# Searching crystals of space group R3m for a wanted volume per atom

We search 13 crystals of space group R3m for a volume per atom of 24.15 Å³, within 0.90 Å³. Each candidate needs its own calculation. These use AM05 in SIESTA.

The following table gives the known mean atomic mass of every candidate.

```
candidate    mean atomic mass (u)
SrZrO3                         45
AlBAs2                         47
ZnCdTe2                       108
Al2Ga3As2P3                    51
CdPbSeS                       108
GeSnC12                        24
HfSi6Ge3C4                     44
Sr2SeSO2                       53
Mg3ZnO4                        25
Sr3LaTa3O12                    60
MgGeN2                         31
Zn2TeS                         73
Cd2TeSe                       108
```

Earlier results for crystals of space group R3m show a trend. Those with a higher mean atomic mass mostly have a larger volume per atom. We use this to choose the next candidate.

The first candidate is GeSnC12. Its volume per atom comes out as 7.84 Å³. Too low. We move to a higher mean atomic mass and choose Zn2TeS (73 u). The result is 23.49 Å³. The value agrees with 24.15 Å³ within the tolerance. So this crystal is the one we wanted.